The goal is a crystal with a refractive index of 1.81. A deviation of up to 0.02 is accepted. There are 14 crystals that contain magnesium to choose from. We calculate them one by one with PBE in VASP 6.6.1.

The table below gives the minimum direct gap of every candidate. These values come from earlier calculations.

| candidate | structure | minimum direct gap (eV) |
|---|---|---|
| Mg2SnO4 | spinel | 1.905 |
| MgO | wurtzite | 3.409 |
| MgSiN2 | Pna2_1 | 4.405 |
| Mg5Te2SeS2 | I-4m2 | 1.919 |
| MgSnB2O6 | R-3 | 3.664 |
| MgCdS2 | P3m1 | 1.917 |
| Mg3PbF8 | Pm-3m | 4.982 |
| MgCN2 | R-3m | 4.638 |
| MgCd3S4 | Amm2 | 1.456 |
| Mg2SnO4 | Pbam | 2.727 |
| Mg4SiGeO8 | C2/m | 3.336 |
| MgCdSn2O6 | R3 | 1.699 |
| MgZnO2 | Pmmn | 2.030 |
| Mg3ZnO4 | Pm-3m | 3.180 |

Among crystals that contain magnesium, earlier results link a larger minimum direct gap to a lower refractive index in most cases. This guides the search.

The search begins with Mg5Te2SeS2, which gives a refractive index of 2.21. This lies above the target. We therefore try MgSiN2, whose minimum direct gap is larger, at 4.405 eV. Its result is 2.09. This is too high. So a crystal with a larger minimum direct gap is next: Mg3PbF8, with a minimum direct gap of 4.982 eV. It gives 1.58. The last two results define a straight line. It meets the target at a minimum direct gap of about 4.722 eV. MgCN2, at 4.638 eV, is nearest among those left. It yields 1.82. This is the crystal that was sought.